For InF3 (R-3c), the goal is a minimum direct gap of 7.310 eV within 0.008 eV, and PBE0@PBE calculations in GPAW 26.7.0 are used to find the pressure that achieves it. The calculations start from structures that had already been relaxed with r2SCAN. Because the runs could be performed only at 0, 4, 8 and 12 GPa, the search for the wanted value is restricted to these settings.

We begin at 0 GPa, which yields 7.209 eV.

With the first run at a limit of the range and its value too low, the search could move in one direction only. It turned next to 8 GPa, and the result was 7.313 eV. This meets the target of 7.310 eV within the tolerance, and the search stops.